In this example we want to find the share of S replaced by Se at which the band gap of ZnCd4S5 (Cm) comes to 1.491 eV, within 0.020 eV. We answer this with calculations using HSE06@PBE in GPAW 26.7.0. The structures used here were not relaxed with the same method but had been relaxed beforehand with PBEsol. Only 0, 20, 60, 80 and 100 % are available as settings for the runs, and any answer must be chosen from among them.

A first run at 60 % gives us 1.647 eV. This is too high, but from a single run we cannot yet tell which way to go, so we make a second run at 80 %. It gives 1.546 eV. A linear estimate from the last two runs points to roughly 91 %. The nearest setting we can use is 100 %, which gives 1.505 eV. The result lies within the tolerance, which means the search is finished. Reaching 1.491 eV took three runs.